Looking through crystals of three elements for a given band gap

We have 11 crystals of three elements and want one whose band gap is 1.45 eV, give or take 0.09 eV. We calculate the band gap for one candidate after another with WC in GPAW 26.7.0. We know the formation energy of every candidate from earlier calculations. The table shows them.

| candidate | structure | formation energy (eV/atom) |
|---|---|---|
| NbRhPb | half-Heusler | -0.180 |
| ScAgS2 | P3m1 | -1.261 |
| Si5PbN8 | F-43m | -0.636 |
| YGaN2 | R-3m | -0.922 |
| LiMgSb | P6_3mc | -0.519 |
| Cd2TeS | Pmn2_1 | -0.482 |
| SrMgSi | P4/nmm | -0.435 |
| TaNbC2 | P-6 | -0.124 |
| InAlN2 | P3m1 | -0.620 |
| TiCuMo | half-Heusler | 1.027 |
| GaAlN2 | R-3m | -0.730 |

Among crystals of three elements, a higher formation energy mostly goes with a smaller band gap, judging by earlier results. That guides our choice here.

The first candidate is NbRhPb, which gives 0.81 eV. Since we're below the target, we try InAlN2, with its lower formation energy of -0.620 eV/atom. It gives 0.93 eV. Too low. We move to a lower formation energy and take YGaN2, whose formation energy is -0.922 eV/atom. It gives 1.49 eV. So this is the crystal we are looking for, and we stop after three runs.